**Tuning the band gap of Ge4TeSe2S (Pm) by biaxial strain in the (001) plane**

The band gap of Ge4TeSe2S (Pm) is to reach 0.749 eV, within 0.010 eV, by choice of the biaxial strain in the (001) plane. Runs use PBEsol in SIESTA. Before these calculations, each structure was relaxed with rev-vdW-DF2. No settings other than -1, 0, +1 and +2 % are available for runs.

The search starts at +1 %, with a result of 0.721 eV. This is too low, and one run does not show which way to go. A second run at -1 % gives 0.317 eV. That step went the wrong way. Reversing to +2 % gives 0.754 eV. That is close enough to the target, so the search stops here. An interpolation between runs gives about +1.85 % for exactly 0.749 eV.